## Data for InN (rock salt): volume per atom against biaxial strain in the (001) plane

The biaxial strain in the (001) plane at which the volume per atom of InN (rock salt) comes to 12.344 Å³, within 0.020 Å³, is sought. Calculations were performed with PBEsol in VASP. No settings other than -2.4, -1.6, -0.8 and 0 % were considered in the calculations.

At 0 %, the first run yields 12.569 Å³. The next run used −1.6 %, which gave 12.347 Å³. This setting was chosen on the side indicated by physics, since stretching a crystal usually gives it more volume and the preceding value was too high. The target 12.344 Å³ is thereby reached within the tolerance, and no further runs were made.